Adjustment of biaxial strain in the (001) plane to reach a target band gap in LaAlO3 (cubic perovskite)

Calculations with HSE06 in the unnamed plane-wave code are used to find the biaxial strain in the (001) plane at which the band gap of LaAlO3 (cubic perovskite) comes to 4.77 eV, to within 0.02 eV. The underlying structures are those obtained from an earlier relaxation with LDA. Calculations are available only at 0, +0.75, +1.5 and +2.25 %.

At 0 %, the starting point, the calculation gives 4.93 eV.

A value that is too high at the very edge of the range leaves only one direction open. Accordingly, +1.5 % is tried next, with a result of 4.63 eV.

On a linear estimate from the last two points, the target would be met at about +0.80 %. A run at +0.75 %, the nearest setting available, gives 4.77 eV.

This is within the tolerance of the target, and the search ends here.